# Searching crystals that contain selenium for a chosen density

Which of 14 crystals that contain selenium has a density of 7.685 g/cm³, within 0.100 g/cm³? We calculate the density for one candidate at a time, with r2SCAN in VASP 6.6.1.

The mean atomic mass is already known for every candidate. The table lists it.

| candidate | structure | mean atomic mass (u) |
|---|---|---|
| Ag3AsSe4 | I-42m | 89.30 |
| Zn5SeS4 | Cm | 53.41 |
| Zn5Te4Se | R3m | 91.63 |
| ZnCd3Te2Se2 | Amm2 | 101.97 |
| Sb4Se3 | R-3m | 103.42 |
| SnPb3Se4 | C2/m | 132.02 |
| Pb3SeS2 | I4/mmm | 127.45 |
| Cs6Se2ICl | P-6m2 | 111.78 |
| Sr3SeO2 | P-3m1 | 62.30 |
| Cu3AsSe4 | I-42m | 72.68 |
| SrGeSe3 | cubic perovskite | 79.43 |
| TlAg3Se2 | C2/m | 114.32 |
| NaLiY2Se4 | Cm | 65.45 |
| CdAg2SnTe2Se2 | Ama2 | 107.50 |

Among crystals that contain selenium, a higher mean atomic mass mostly goes with a higher density. Earlier results show this. It guides our choice. We begin with ZnCd3Te2Se2 and obtain 5.587 g/cm³. The result is too low. A crystal with a higher mean atomic mass should help. We choose Pb3SeS2, at 127.45 u, and get 7.661 g/cm³. It is within the tolerance, so the search ends with this crystal.